### Minimum direct gap among crystals that contain gallium

We calculate the minimum direct gap of 9 crystals that contain gallium one after the other with WC in GPAW, until a value lies within 0.100 eV of 0.416 eV. For each candidate, the mean nearest-neighbour distance is known from earlier calculations:

```
candidate          structure  mean nearest-neighbour distance (Å)
AlGa2P3                I-4m2                               2.3699
YGaO3                   R-3c                               2.0250
AlGa2As3               I-4m2                               2.4606
Y2GaInN4               P-42m                               2.0983
Al2Ga3InN6             P-4m2                               1.9547
AlGa2Sb3               I-4m2                               2.6516
Ga2O3                   R-3c                               1.9593
NaGaSe2                 R-3m                               2.7055
LuGaO3      cubic perovskite                               2.0659
```

The search draws on a trend seen earlier for crystals that contain gallium: a larger mean nearest-neighbour distance mostly comes with a smaller minimum direct gap. We start with Al2Ga3InN6: 1.423 eV. That is too high, so a crystal with a larger mean nearest-neighbour distance comes next: Y2GaInN4, with a mean nearest-neighbour distance of 2.0983 Å. It gives 0.442 eV. This value matches the target of 0.416 eV within the tolerance, so the search ends with this crystal.